Calculations with PBE in ABINIT are used to find, among 11 crystals that contain gallium, a crystal whose band gap equals 1.0 eV to within 0.1 eV. Only one candidate is calculated at a time. For each candidate, the formation energy has been obtained in earlier calculations. These values are collected in the table below.

```
candidate    structure  formation energy (eV/atom)
GaBi         NiAs type                        0.12
Al2Ga3As3P2        R3m                       -0.45
AlGa2P3           C222                       -0.50
AlGa3Sb3P         P3m1                       -0.16
Al4GaInN6           Cm                       -0.95
GaInO3              R3                       -1.59
ScGaO3             R3c                       -2.61
TaGa3           I4/mmm                       -0.16
GaCuO2            P3m1                       -0.99
GaIn2AsP2           Cm                       -0.27
AlGaInSb3         P3m1                       -0.13
```

The choice of the next candidate was guided by earlier results for crystals that contain gallium, according to which the band gap mostly falls as the formation energy rises. The search is started with AlGa3Sb3P, which gives 0.0 eV. A crystal with a lower formation energy is required because the result lies below the target. Al4GaInN6, with a formation energy of -0.95 eV/atom, is calculated next and gives 2.2 eV. A straight line through the last two results places the target at a formation energy of about -0.52 eV/atom. Of the remaining candidates, AlGa2P3 (-0.50 eV/atom) comes closest and gives 1.6 eV. With the result above the target, GaIn2AsP2 is selected next for its higher formation energy of -0.27 eV/atom. This yields 0.2 eV. A linear estimate from the two most recent results points to a formation energy of about -0.40 eV/atom. The nearest remaining candidate is Al2Ga3As3P2, with -0.45 eV/atom, for which 0.9 eV is obtained. This crystal is thus the one sought, and no further candidates were calculated. In total, five runs were made.